Tuning the volume per atom of Al3GaO6 (R3) by strain along [0001] under uniaxial stress

This search looks for the strain along [0001] under uniaxial stress that gives Al3GaO6 (R3) a volume per atom of 9.011 Å³, within 0.010 Å³. All runs use PBEsol in VASP. The choice is limited to 0, +1.5, +3 and +4.5 %. Runs at other settings are not possible.

Starting point: 0 %. Result: 8.845 Å³.

The value so far is too low. It is known that stretching a crystal usually gives it more volume. So the next setting is +3 %. It gives 9.008 Å³. This is close enough. The search is complete after two runs.